The question: at which strain along [0001] under uniaxial stress does the band gap of BaTiO3 (R3m) reach 3.652 eV, within 0.030 eV? We answer it with G0W0@PBE calculations in VASP 6.6.1. The structures used here come from an earlier relaxation with PBEsol. Only -3, -1.5, 0, +1.5 and +3 % can be used as settings.

At 0 %, the first run gives 3.802 eV. Too high. With one point the direction is unclear. A second run at +3 % gives 4.094 eV. The linear estimate from the last two runs is about −1.5 %. We take −1.5 %, the closest available setting. The result is 3.656 eV. That is close enough to 3.652 eV. We stop here.

For reference, the full list of runs follows. They are in the order they were done.

```
strain (%)  band gap (eV)
0                   3.802
3                   4.094
−1.5                3.656
```